## Which of the crystals of space group Pm reaches a target net spin moment per atom

Which of 8 crystals of space group Pm has a net spin moment per atom of 0.98 μB, within 0.06 μB? We calculate the net spin moment per atom candidate by candidate with LAK in VASP. The structures come from a prior relaxation with PBEsol. For each candidate, the density of states near the Fermi level is known from earlier calculations. The table lists these values.

```
candidate    DOS within 0.2 eV of the Fermi level (states/eV per atom)
Co3Ni3Pt2                                                        0.802
Al2CoNi                                                          0.536
Ti3CrCN3                                                         0.314
CrW3CN3                                                          0.223
Co6NiPd                                                          0.735
Fe3NiCuPt                                                        0.555
MnFe3NiPt                                                        0.620
Co2Ru2Si3Ge                                                      0.406
```

Among crystals of space group Pm, a higher density of states near the Fermi level mostly goes with a larger net spin moment per atom, according to earlier results. We use this to pick the next candidate.

The search opens with Co2Ru2Si3Ge. Its net spin moment per atom is 0.25 μB. To raise the result, we pick MnFe3NiPt, whose density of states near the Fermi level is higher at 0.620 states/eV per atom. The calculation gives 2.17 μB. A straight line through the last two results puts the target at a density of states near the Fermi level of about 0.487 states/eV per atom. Among the remaining candidates Al2CoNi comes nearest (0.536 states/eV per atom), and it gives 0.32 μB. The last two results define a line that meets the target at a density of states near the Fermi level of roughly 0.566 states/eV per atom. We choose Fe3NiCuPt, with 0.555 states/eV per atom, and get 1.63 μB. The search ends here without a match. The results so far and the search rule place the wanted density of states near the Fermi level between 0.536 states/eV per atom and 0.555 states/eV per atom, but none of the untried candidates falls in that range. The closest value comes from Fe3NiCuPt, at 1.63 μB.